### Determination of the strain along [0001] under uniaxial stress at which SiGe (R-3m) attains a target band gap

The strain along [0001] under uniaxial stress at which the band gap of SiGe (R-3m) reaches 0.888 eV, within 0.008 eV, was sought by calculations at the HSE06@PBE level with GPAW 26.7.0. Structural relaxation had been performed with LDA before the calculations reported here. For this search, computations are limited to the settings 0, +0.5, +1 and +1.5 %.

At 0 %, a value of 0.980 eV was obtained in the first run.

A value above the target was obtained in the first run, which used a setting at one end of the range. The search is therefore continued on the one remaining side, with +0.5 %. The result is 0.953 eV.

Drawing a straight line through the last two points yields about +1.70 % for the target. The next run was therefore performed at +1.5 %, giving 0.873 eV.

With the target lying between the results for +0.5 % and +1.5 %, the next calculation was performed at +1 %, which gave 0.915 eV.

The search is ended without a suitable setting. For the neighbouring settings +1 % and +1.5 %, results on either side of 0.888 eV were obtained, and neither lies within the tolerance. The nearest result, 0.873 eV, was given by +1.5 %. Linear interpolation between the two places the target at about +1.32 %.